Progress on finding the biaxial strain in the (010) plane that gives NbInO4 (Cmmm) the wanted density

The question for this part of the work was at what biaxial strain in the (010) plane the density of NbInO4 (Cmmm) comes to 5.959 g/cm³, within 0.020 g/cm³. We answered it with PBEsol calculations in VASP. Only the settings 0, +1.2, +2.4 and +3.6 % were available for runs, and no values between them have been computed.

Our starting point was 0 %, where the calculation gave 6.099 g/cm³. The value obtained so far was too high, and since stretching a crystal usually lowers its density, the search moved to +2.4 %, which gave 5.896 g/cm³. Following a straight line through the previous two results, we expected to meet the target at about +1.7 %. The closest available setting, +1.2 %, gave 5.995 g/cm³. The settings +1.2 % and +2.4 % are neighbours, and the target of 5.959 g/cm³ lies between their results, yet both miss it by more than the tolerance allows. The closest result came from +1.2 %, at 5.995 g/cm³, and a linear interpolation suggests the target would be reached at about +1.6 %.

For reference, every run mentioned above is collected in the following table in the order it was carried out.

```
strain (%),density (g/cm³)
0,6.099
2.4,5.896
1.2,5.995
```